TiPbTeO2 (I4mm): solving for the pressure at a given lattice parameter a

We want the pressure at which TiPbTeO2 (I4mm) has a lattice parameter a of 3.56 Å, to within 0.01 Å. The runs use PBEsol in the unnamed plane-wave code. The available settings are 0, 5, 10 and 20 GPa. There are no runs at any other setting.

We start at 0 GPa. That gives 3.64 Å. We know that pressure usually shortens the lattice parameters. With the current value too high, that points to 5 GPa, and the run there gives 3.60 Å.

A straight line through the last two runs reaches the target at about 10.0 GPa. The nearest available setting is 10 GPa, which gives 3.56 Å. That is within the tolerance, so the search stops here.